Using PBEsol in VASP 6.6.1, we look for the share of Si replaced by Ge that gives AlCo2Si2 (P-3m1) a density of states near the Fermi level of 0.350 states/eV per atom, within 0.005 states/eV per atom. We are restricted to the settings 0, 25, 50, 75 and 100 %, since these are the only ones for which calculations can be run.

A first calculation at 75 % yields 0.413 states/eV per atom.

The value is too high. Since one run alone does not show which way to go, we make a second at 50 %, which gives 0.368 states/eV per atom.

We moved the right way, though not far enough, and so continue to 0 %, which yields 0.333 states/eV per atom.

Drawing a straight line through the last two results, we expect the target at about 24 %. The closest setting we can use is 25 %. It gives 0.348 states/eV per atom.

This lies within the tolerance of the target, so the search ends after four runs.

All runs discussed so far are collected in the following table, in the order in which they were carried out.

```
share replaced (%)  DOS within 0.4 eV of the Fermi level (states/eV per atom)
75                                                                      0.413
50                                                                      0.368
0                                                                       0.333
25                                                                      0.348
```